The lattice parameter c of PbBi5 (P-62m) is to reach 5.55 Å, within 0.01 Å, by a suitable choice of pressure. Calculations with PBEsol in VASP find it. The available settings are limited to 0, 1.5, 3, 4.5 and 6 GPa.

A first run at 0 GPa yields 5.60 Å.

With the value too high and given that pressure usually shortens the lattice parameters, the search moves to 1.5 GPa. Result: 5.56 Å.

This lies within the tolerance, so the search ends after two runs.